Finding the thickness of a film with (11-20) faces that gives CdZnS2 (R3m) a set mean nearest-neighbour distance

Which thickness of a film with (11-20) faces gives CdZnS2 (R3m) a mean nearest-neighbour distance of 2.3243 Å, within 0.0009 Å? Runs with PBEsol in Quantum ESPRESSO settle it. The available settings are 5.9, 7.9, 9.9 and 11.8 Å, and no others.

We start at 9.9 Å and obtain 2.3388 Å. The value exceeds the target. To find the direction, a second run is made at 7.9 Å. It gives 2.3286 Å. The change helped but was not enough. At 5.9 Å, further along, the result is 2.3238 Å. The result is close enough to 2.3243 Å, and the search ends here.